Among 10 crystals that contain potassium, one with a density of 4.0 g/cm³ (tolerance 0.1 g/cm³) is sought. Each candidate is calculated separately, PBEsol in VASP 6.6.1. The mean atomic mass is already known for every candidate:

| candidate | structure | mean atomic mass (u) |
|---|---|---|
| KIF2 | R-3m | 51.00 |
| KTeCN | Pbcm | 48.18 |
| K2ScTlBr6 | Fm-3m | 80.70 |
| KInP2S7 | C2 | 40.03 |
| KLaHf2O6 | Fm-3m | 63.10 |
| KMnAs | P4/nmm | 56.32 |
| KLaZr2O6 | I-42m | 45.64 |
| K2LiBiCl6 | P4/mmm | 50.68 |
| K4CuP2 | R-3m | 40.27 |
| K4AgAuBi2 | C2/m | 109.90 |

For crystals that contain potassium, earlier results link mean atomic mass and density: where the mean atomic mass is higher, the density is mostly higher as well. This sets the order of the search.

The search starts at KInP2S7, which gives a density of 2.7 g/cm³. Too low, so a crystal with a higher mean atomic mass is next: KMnAs (mean atomic mass 56.32 u). It gives 4.0 g/cm³. This crystal matches the target within the tolerance, which ends the search after two runs.